# Crystals of space group Pa-3: looking for a chosen volume per atom

This search covers 8 crystals of space group Pa-3. The goal is a volume per atom of 10.093 Å³ within 0.500 Å³, and we calculate candidates one at a time using PBE in the unnamed plane-wave code. The following table gives the known mean atomic mass of each candidate.

| candidate | mean atomic mass (u) |
|---|---|
| MgF2 | 20.8 |
| PtSb2 | 146.2 |
| BeTe2 | 88.1 |
| MgO2 | 18.8 |
| As | 74.9 |
| PtAs2 | 115.0 |
| RuS2 | 55.1 |
| GaAs | 72.3 |

Past results for crystals of space group Pa-3 point the way: a higher mean atomic mass has mostly come with a larger volume per atom, and the choice follows from that.

The search begins with BeTe2. Its volume per atom is 23.226 Å³.

Being too high, this points towards a lower mean atomic mass. The candidate MgO2, with a mean atomic mass of 18.8 u, gives 9.777 Å³.

This is the crystal we were looking for, so the search stops here.